Which of 13 crystals that contain arsenic has a transverse speed of sound of 2.42 km/s, within 0.06 km/s? The transverse speed of sound is calculated with PET-OMAD-S in UPET, one candidate at a time.

For each candidate the mean nearest-neighbour distance is already known from earlier calculations:

```
candidate,mean nearest-neighbour distance (Å)
YAsO4 (I4_1/a),1.832
GaAl3As4 (P-4m2),2.458
Al3As2P (Imm2),2.400
GaInSbAs (Pmm2),2.580
GaInAs2 (P-4m2),2.514
GaAlAs2 (P-4m2),2.457
In5As2P2N (R3m),2.450
B5Sb4As (R3m),2.198
CdHgAs4 (F222),2.529
In4Sb2AsP (P-42m),2.652
AlGaSbAs (I2_12_12_1),2.513
Cd2Sn2AsP3 (C2),2.539
Ca6As2PI3 (C2/m),2.961
```

In crystals that contain arsenic, as earlier results show, the transverse speed of sound is mostly lower where the mean nearest-neighbour distance is larger. This points to which candidate to take.

The search starts with Ca6As2PI3, which gives 2.30 km/s.

This is too low, so the next candidate should have a smaller mean nearest-neighbour distance: In4Sb2AsP, with 2.652 Å. It gives 1.99 km/s.

For In4Sb2AsP, the value went the wrong way, contrary to the rule of thumb. The mean nearest-neighbour distance clearly does not decide everything, and we go on. Since the value is too low, we choose GaAlAs2, whose mean nearest-neighbour distance is smaller, at 2.457 Å. Its result is 2.86 km/s.

A straight line through the last two results puts the target at a mean nearest-neighbour distance of about 2.556 Å. Among the remaining candidates, Cd2Sn2AsP3 comes nearest, with 2.539 Å, and gives 2.39 km/s.

This is the crystal we were looking for, so the search ends here.